Biaxial strain in the (001) plane as a means to set the in-plane stress of NbMo3SeS7 (Pm)

For NbMo3SeS7 (Pm), the in-plane stress is to reach 7.113 GPa, within 0.800 GPa. The biaxial strain in the (001) plane needed for this is found with rev-vdW-DF2 calculations in CP2K 2026.2. Values can be obtained at -3, -1.5, +1.5 and +3 %, but not in between.

A first run is made at -1.5 %. The result is -3.951 GPa. So far the value is too low. It is known that more stretching needs more tensile stress. The search therefore moves to +1.5 %, which gives 3.572 GPa.

A straight line through the last two runs reaches the target at about +2.9 %. The nearest setting available is +3 %. It gives 6.798 GPa. With 6.798 GPa at +3 %, the target of 7.113 GPa is reached.

Every run described so far appears in the table below, in the order in which it was done.

```
strain (%)  in-plane stress (GPa)
-1.5                       -3.951
1.5                         3.572
3                           6.798
```